This search asks at which pressure the volume per atom of AlBiO3 (R3m) reaches 10.64 Å³, within 0.03 Å³. PBEsol calculations in GPAW answer it. Runs exist only at the following settings: 0, 2.5, 5 and 7.5 GPa.

A first run at 2.5 GPa returns 11.00 Å³. The value so far is too high. Since pressure lowers the volume per atom, the search moves to 7.5 GPa, which gives 10.65 Å³. The target, 10.64 Å³, is reached within the tolerance, and the search stops.